We look for the strain along [0001] under uniaxial stress that gives Ta2CuAgO6 (R32) a uniaxial stress of −0.902 GPa, within 0.200 GPa. Each run is a PET-OMat-S calculation in UPET. Only the settings -1, -0.5, +0.5 and +1 % can be used for the runs.

The search starts at +0.5 %, with a result of 0.804 GPa. The value so far is too high. Since more stretching needs more tensile stress, we move to −1 %. It gives −1.625 GPa. We draw a straight line through the last two results. It meets the target at about −0.55 %. We run at −0.5 %, the closest setting we have, and get −0.818 GPa. At −0.5 % we get −0.818 GPa. This meets the target of −0.902 GPa. It took three runs.

Here are all the runs, listed in the order in which they were done.

| strain (%) | uniaxial stress (GPa) |
|---|---|
| 0.5 | 0.804 |
| −1 | −1.625 |
| −0.5 | −0.818 |